# Setting the lattice parameter a of Bi2Sb2Te3Se3 (Cm) through the share of Te replaced by S

The aim here is to find the share of Te replaced by S that gives Bi2Sb2Te3Se3 (Cm) a lattice parameter a of 7.2525 Å within 0.0200 Å. All calculations were done with PET-MAD-S 1.6+D3(BJ) in UPET. Only 0, 16.7, 66.7, 83.3 and 100 % can be used as settings.

A first run at 0 % results in 7.3086 Å.

First run: an extreme setting, and the value is too high. There is nothing further out in that direction, so the search moves the other way. 16.7 % gives 7.2540 Å.

That is close enough to the target of 7.2525 Å, and no further runs were needed.